This record asks which of 12 crystals that contain niobium has a formation energy of -0.63 eV/atom, to within 0.10 eV/atom. The formation energy is calculated for one candidate at a time with PBEsol in VASP.

The table below gives the known mean atomic mass for every candidate.

| candidate | structure | mean atomic mass (u) |
|---|---|---|
| Ti2NbVO8 | Immm | 30.63 |
| CsScNb2O7 | P4/mmm | 43.24 |
| ZrNb3O8 | Pmm2 | 41.49 |
| ScNbRu2 | Heusler | 85.00 |
| TaNbCrC3 | Imm2 | 60.31 |
| NbCuS3 | C2/m | 50.53 |
| Ba2HfNbO6 | Fm-3m | 64.21 |
| TaNb2VN4 | P-6m2 | 59.22 |
| Ti3NbO8 | P2/m | 30.37 |
| TaNb5C6 | Amm2 | 59.80 |
| NbRhPb | half-Heusler | 134.34 |
| ScNbInC | P-6m2 | 66.17 |

For crystals that contain niobium, earlier results link a higher mean atomic mass to a higher formation energy in most cases, so candidates were chosen with this in mind.

1. A first calculation for CsScNb2O7 returns -2.69 eV/atom.
2. With the result too low, the next choice is ScNbRu2, which has a higher mean atomic mass (85.00 u). The calculation gives -0.51 eV/atom.
3. To bring the value down, a candidate with a lower mean atomic mass is needed. ScNbInC, whose mean atomic mass is 66.17 u, gives -0.61 eV/atom.

This crystal meets the target within the tolerance, and the search finished after three runs.